# Search among crystals with the Heusler structure that contain antimony for a set Fermi velocity

Target: a Fermi velocity of 5.297 ×10⁵ m/s, within 0.100 ×10⁵ m/s, for one of 8 crystals with the Heusler structure that contain antimony. Calculations are done one at a time with PBEsol in GPAW 26.7.0. Listed here: mean nearest-neighbour distance for every candidate, taken from earlier calculations.

```
candidate  mean nearest-neighbour distance (Å)
MnNi2Sb                                   2.58
KAg2Sb                                    3.08
CuSnSb2                                   3.08
NiCu2Sb                                   2.61
Ca2HgSb                                   3.27
LiPd2Sb                                   2.72
Li2AgSb                                   2.81
MnCo2Sb                                   2.57
```

Earlier results for crystals with the Heusler structure that contain antimony show that those with a larger mean nearest-neighbour distance mostly have a higher Fermi velocity. This guides the choice.

Run 1 is NiCu2Sb. Result: 6.642 ×10⁵ m/s. To bring the value down, MnCo2Sb is chosen (mean nearest-neighbour distance 2.57 Å, smaller). Result: 3.522 ×10⁵ m/s. The result is below target. Next comes MnNi2Sb, whose mean nearest-neighbour distance is larger at 2.58 Å, and it gives 4.616 ×10⁵ m/s. Search ends without a match. From the results so far and the rule guiding the search, the wanted crystal should have a mean nearest-neighbour distance between 2.58 Å and 2.61 Å, but none of the untried candidates falls in that range. Closest result: MnNi2Sb, with 4.616 ×10⁵ m/s. Total: three runs.